Task: tune the strain along [001] under uniaxial stress until HfTiGe2 (Pmma) has a density of 9.12 g/cm³, within 0.01 g/cm³. All runs are PBEsol in VASP 6.6.1. The available settings are limited to -3.6, -2.4, -1.2 and 0 %, and the answer must be sought among these.

First run at −1.2 %: 9.18 g/cm³. The value so far is too high. Since stretching a crystal usually lowers its density, the next run uses 0 %, which gives 9.13 g/cm³. Close enough to 9.12 g/cm³, so we're done.